This search looks for the biaxial strain in the (001) plane that gives ZnO2 (Pa-3) a mean nearest-neighbour distance of 1.6771 Å, within 0.0006 Å. All runs use PBEsol in VASP 6.6.1. The available settings are 0, +1, +2 and +3 %. No others can be run.

First setting 0 %. The value comes out as 1.6894 Å. An extreme setting was used for the first run. The value it gave was too high. The search can only move one way from there. +2 % came next. It gave 1.6814 Å.

The last two points on a straight line give about +3.1 % for the target. The run goes to +3 %, the nearest option, and gives 1.6773 Å. This is close enough. The search is complete after three runs.

The table below gives every run described above, in order.

```
strain (%),mean nearest-neighbour distance (Å)
0,1.6894
2,1.6814
3,1.6773
```